## The elastic constant C11 of crystals of space group F-43m that contain oxygen: a search for a target value

There are 9 crystals of space group F-43m that contain oxygen to choose from. The aim is an elastic constant C11 of 227.47 GPa, within 3.00 GPa. Candidates are calculated one after the other with PBE in CP2K. Each candidate's mean nearest-neighbour distance is available from earlier calculations. These values appear in the table that follows.

| candidate | mean nearest-neighbour distance (Å) |
|---|---|
| HfSiO4 | 1.6810 |
| TiSiO4 | 1.6611 |
| TiCO4 | 1.4565 |
| ZnTeO4 | 1.8720 |
| SiPbO4 | 1.6923 |
| ZrSiO4 | 1.6884 |
| GeSnO4 | 1.7713 |
| SiGeO4 | 1.6344 |
| SiCO4 | 1.4170 |

We draw on earlier results for crystals of space group F-43m that contain oxygen. In these, a larger mean nearest-neighbour distance usually comes with a lower elastic constant C11. The search is guided accordingly.

The search starts with SiPbO4, which gives 85.03 GPa. Too low. We move to a smaller mean nearest-neighbour distance and select SiCO4, with 1.4170 Å. There the value is 227.82 GPa. With this result the target is met. The search ends here.